Which of 9 crystals that contain beryllium has an effective hole mass of 0.32 mₑ, within 0.01 mₑ? The effective hole mass is calculated for one candidate at a time with r2SCAN in the unnamed code. Values of the minimum direct gap from earlier calculations are given for each candidate in the table below.

| candidate | structure | minimum direct gap (eV) |
|---|---|---|
| Be4Se3O | P-43m | 2.2 |
| Mg4BeSe5 | I-4 | 3.5 |
| Zn2BeSe2S | P3m1 | 2.5 |
| Zn3Be2Te3Se2 | R3m | 1.4 |
| Zn3BeSeS3 | R3m | 2.9 |
| BeGeN2 | I-42d | 3.8 |
| Be5CdTe6 | P31m | 2.8 |
| Be3P2 | Ia-3 | 1.2 |
| ZnBeGe2N4 | I-4 | 2.9 |

Earlier results for crystals that contain beryllium show that those with a larger minimum direct gap mostly have a larger effective hole mass. This guides the choice of candidate. The search begins with BeGeN2, which gives 0.52 mₑ. The result exceeds the target. The next candidate is therefore Be4Se3O, whose minimum direct gap is smaller at 2.2 eV, and it yields 0.47 mₑ. With the result above the target, Be3P2 follows, having a minimum direct gap of 1.2 eV, which is smaller. Its result is 0.27 mₑ. The straight line through the two most recent results meets the target at a minimum direct gap of about 1.4 eV. Nearest of the rest is Zn3Be2Te3Se2, at 1.4 eV, with a result of 0.32 mₑ. The result falls within the tolerance of the target, so this is the crystal being sought.